## Finding the biaxial strain in the (001) plane that gives Ti3NbC4 (Pmmm) its wanted volume per atom

We ask at which biaxial strain in the (001) plane the volume per atom of Ti3NbC4 (Pmmm) reaches 10.39 Å³, within 0.04 Å³, and answer this with calculations using PBEsol in GPAW. Runs are available at -2.4, -1.2, 0, +1.2 and +2.4 % and at no other settings.

The first run, at 0 %, gives 10.21 Å³.
The current result is too low, and stretching a crystal usually gives it more volume. The next run therefore uses +2.4 % and yields 10.57 Å³.
Drawing a straight line through the two latest results puts the target near +1.2 %. At +1.2 %, the closest setting on offer, the result is 10.39 Å³.
The value now falls within the tolerance, which ends the search after three runs.